I look among 10 films that contain lead for one with a work function of 4.447 eV, to within 0.040 eV. Each candidate is calculated in turn with PBE in GPAW.

I collect the mean nearest-neighbour distance of each candidate from earlier calculations in the table below.

```
candidate        crystal structure                     film  mean nearest-neighbour distance (Å)
NaPb(0001)                       –  12 Å, Na at the surface                               3.4675
SrMnPbO4(001)                    –  12 Å, Pb at the surface                               2.1062
LiPb(110)                CsCl type                    7.6 Å                               3.0577
Si2PbC3(100)                  Imm2                    8.2 Å                               1.9128
CdPb(0001)                       –  12 Å, Cd at the surface                               3.4388
CaZrGa2Pb2(010)               Amm2                    8.7 Å                               2.8992
SiGePbC(11-20)                 R3m                    5.8 Å                               2.0910
Pt3Pb2Sb(10-10)                  –  11 Å, Sb at the surface                               2.7986
GePb(0001)                       –  12 Å, Ge at the surface                               3.1131
Pb2TeSe(11-20)                R-3m                    6.8 Å                               3.0721
```

For films that contain lead, earlier results suggest that the work function is mostly smaller where the mean nearest-neighbour distance is larger. I pick candidates on that basis.

The first crystal I calculate is Pt3Pb2Sb(10-10), with a work function of 4.717 eV.

Too high. I switch to a larger mean nearest-neighbour distance, choosing Pb2TeSe(11-20) at 3.0721 Å: 4.422 eV.

This is the crystal sought. Search finished after two runs.